This search covers 10 crystals that contain niobium. The goal is a volume per atom of 13.176 Å³, within 0.200 Å³. Each candidate is calculated in turn with PBE in VASP.

The table below gives the known mean atomic mass of every candidate.

| candidate | mean atomic mass (u) |
|---|---|
| NbVC2 (P4/mmm) | 41.97 |
| Ba3CaNb2O9 (P-3m1) | 52.12 |
| Li2TaNbO6 (P4mm) | 38.37 |
| Zr2TiNbO8 (P-4m2) | 37.60 |
| TaNb2WSi4 (R3m) | 82.87 |
| Nb4FeNi2As8 (P-4m2) | 76.28 |
| HfNbSi2 (Pmmn) | 81.89 |
| K2TaNbO6 (P4/mmm) | 44.80 |
| HfNbCo4Mo2Si4 (Pm) | 67.61 |
| Nb3Sn (Pm-3n) | 99.36 |

For crystals that contain niobium, earlier data link mean atomic mass and volume per atom. A higher mean atomic mass mostly comes with a larger volume per atom. The search follows this link.

The search starts with HfNbSi2. The result is 16.855 Å³. The result is above the target. The next candidate should have a lower mean atomic mass. That is Ba3CaNb2O9, at 52.12 u, which gives 15.051 Å³. The last result is too high. A lower mean atomic mass should help, so Zr2TiNbO8 (37.60 u) is calculated. It gives 11.004 Å³. A straight line through the last two results puts the target at a mean atomic mass of about 45.39 u. Of the crystals left, K2TaNbO6 comes nearest, with 44.80 u. It gives 13.062 Å³. This crystal meets the target. No further candidates were checked.